To pin down the biaxial strain in the (001) plane at which VPO4 (Cmmm) had a maximum atomic spin moment of 1.33 μB, within 0.01 μB, a series of PBEsol runs was made in VASP. Only a fixed set of settings was available for the simulations: -2.4, -1.2, 0, +1.2 and +2.4 %.

Starting at -1.2 %, the calculation returned 1.36 μB. That was too high, and a single run could not show which way to go, so a second run followed at -2.4 %. It gave 1.39 μB.

Drawing a straight line through the two latest results suggested about 0.0 %. The nearest setting, 0 %, gave 1.33 μB. This result fell within the tolerance, so no further runs were needed. In all, the search took three runs.